This section seeks the pressure at which Ca2ZrTiO6 (P4/mmm) attains a density of 4.159 g/cm³, to within 0.008 g/cm³, using rigid-ion Morse as implemented in LAMMPS. Calculations are available only at 0, 2, 4 and 8 GPa, so the answer can be given only in terms of these settings.

The search begins at 0 GPa, where the calculation yields 4.114 g/cm³.

It is established that pressure raises the density. As the value found up to this point is too low, the search continued at 4 GPa, where the calculation gave 4.202 g/cm³.

A straight line through the last two runs reaches the target at about 2.0 GPa. The nearest available setting is 2 GPa, which gives 4.159 g/cm³.

No further calculation is required, as this result already lies within the tolerance.